**Adjusting the density of NbMoS4 (P-6m2) by biaxial strain in the (0001) plane**

For NbMoS4 (P-6m2), the task is to locate the biaxial strain in the (0001) plane that gives a density of 4.93 g/cm³, with a tolerance of 0.02 g/cm³. The runs are done with GFN1-xTB in tblite. The calculations can only be run at the following settings: -1.2, 0, +1.2 and +2.4 %.

The first run, at +1.2 %, gives 5.04 g/cm³. Our current result is too high. We know from physics that stretching a crystal usually lowers its density. This points to +2.4 % as the next setting, and the calculation gives 4.94 g/cm³. This result is close enough to the target of 4.93 g/cm³, and the search stops after two runs.